# The biaxial strain in the (001) plane at which MnTl2GeTe4 (I-42m) reaches a set volume per atom

The volume per atom of MnTl2GeTe4 (I-42m) depends on the biaxial strain in the (001) plane. The aim is a value of 28.66 Å³, within 0.09 Å³. The runs use PBEsol in GPAW. Calculations are available only at -2.4, -1.2, 0, +1.2 and +2.4 %.

At 0 %, the first run gives 29.07 Å³.
A result that is too high calls for a change of setting. The change is chosen because stretching a crystal usually gives it more volume. -1.2 % is taken next. It yields 28.62 Å³.
This is within the tolerance. The search ends here.
An exact value of 28.66 Å³ corresponds to about -1.09 %, by interpolation between the runs.